### A target band gap among crystals of two elements

Which of the 9 crystals of two elements has a band gap of 3.16 eV, within 0.20 eV, is found by calculating candidates in turn with r2SCAN0 in VASP. Before these calculations, the structures were relaxed with r2SCAN.

The mean atomic mass is already known for each candidate and is listed below.

```
candidate  structure  mean atomic mass (u)
SiC         wurtzite                    20
SnO2            Pccn                    50
SiO2            Pccn                    20
Nb2O5           Pbam                    38
GeO2            Pccn                    35
GaS             Pnnm                    51
SnTe       rock salt                   123
Si3Ge           P2/m                    39
CoF2        P4_2/mnm                    32
```

Earlier results for crystals of two elements show that those with a higher mean atomic mass mostly have a smaller band gap. This guides the choice of the next candidate.

1. The first candidate is SiC. Its band gap comes out at 4.13 eV.
2. The value is above the target. The next candidate, CoF2, has a higher mean atomic mass of 32 u and yields 6.54 eV.
3. Contrary to the rule of thumb, CoF2 lies further from the target. Hence the mean atomic mass does not decide alone, and the search goes on. Since the value exceeds the target, we move to a higher mean atomic mass and take SnO2, whose mean atomic mass is 50 u. The result is 3.28 eV.

The result is within the tolerance, so this is the crystal that was looked for.